### Searching over strain along [001] under uniaxial stress for a target density in ZrHfSi2 (P2_1/c)

For ZrHfSi2 (P2_1/c), we look for the strain along [001] under uniaxial stress that gives a density of 7.85 g/cm³ (within 0.01 g/cm³). Calculations with PBEsol in the unnamed plane-wave code will tell us. Our choice is limited to -3, -1.5, 0, +1.5 and +3 %. Any other setting is outside what we can compute.

The first run is at 0 %. It gives 7.97 g/cm³. We are too high at the moment. Recall that stretching a crystal usually lowers its density. This points us to +1.5 %, which gives 7.91 g/cm³. From a straight line through the last two results, we expect the target near +3.0 %. The nearest setting on offer is +3 %. There we get 7.86 g/cm³. That meets the target of 7.85 g/cm³. The answer is +3 %, with 7.86 g/cm³. It took three runs.